This page records a search for the biaxial strain in the (001) plane that brings the volume per atom of ZrTaNb2N4 (Pmm2) to 10.88 Å³ (tolerance 0.03 Å³), using PET-MAD-S 1.6 in UPET 0.3.1. Runs are possible at -3, -2, -1 and 0 % and at no other settings.

I began with 0 % and got 10.96 Å³.

The result so far is too high. Since stretching a crystal usually gives it more volume, I moved to −2 %, which gives 10.64 Å³.

The results at −2 % and 0 % fall on either side of the target. A run at −1 % gives 10.79 Å³.

The search ends without a match. The target of 10.88 Å³ lies between the results for −1 % and 0 %, which are neighbouring settings, but neither is within the tolerance. The closest is 0 %, with 10.96 Å³. A straight line between the two results reaches the target at about −0.5 %.